**Finding the share of Se replaced by O that gives ZnSe (zinc blende) a chosen mean nearest-neighbour distance**

We want to know at which share of Se replaced by O the mean nearest-neighbour distance of ZnSe (zinc blende) comes to 1.9940 Å, allowing a deviation of 0.0200 Å. Calculations with PBE in Quantum ESPRESSO give the answer. The runs can only be made at the following settings: 0, 25, 50, 75 and 100 %.

The search begins with a run at 25 %, which gives 2.2289 Å. The value is above the target. With only one run, the direction is not yet known, so we try 0 % next, which gives 2.4803 Å. From the last two runs, a linear estimate gives about 48 %. The run at 50 %, the nearest setting available, yields 2.1658 Å. If we draw a straight line through the last two results, it meets the target at roughly 77 %. We use the closest setting, 75 %, and obtain 2.0895 Å. We are closer now, but not yet there. Going further in the same direction, to 100 %, yields 2.0001 Å. This is within the tolerance, so the search ends after five runs.